### Finding the biaxial strain in the (11-20) plane that gives YGaN2 (P3m1) the wanted minimum direct gap

I want to know at which biaxial strain in the (11-20) plane the minimum direct gap of YGaN2 (P3m1) comes to 1.04 eV, within 0.01 eV. To find out, I run LDA calculations in SIESTA 5.4.2. All structures come from an earlier relaxation with PBEsol. I can only run the calculation at the following settings: -2.25, -1.5, -0.75 and 0 %.

A run at 0 % comes first, and it yields 1.15 eV. My first run used a setting at the end of the range, and its value came out too high. Only settings on one side remain, so I try -0.75 % next, which gives 1.10 eV. The linear estimate from the last two runs puts the target at about -1.65 %. The nearest setting I can use is -1.5 %, and there I get 1.04 eV. This result lies within the tolerance of the target value, so no further run is needed.

The following table gives all of these runs in the order in which I made them.

\begin{tabular}{lr}
\hline
strain (\%) & minimum direct gap (eV) \\
\hline
0 & 1.15 \\
-0.75 & 1.10 \\
-1.5 & 1.04 \\
\hline
\end{tabular}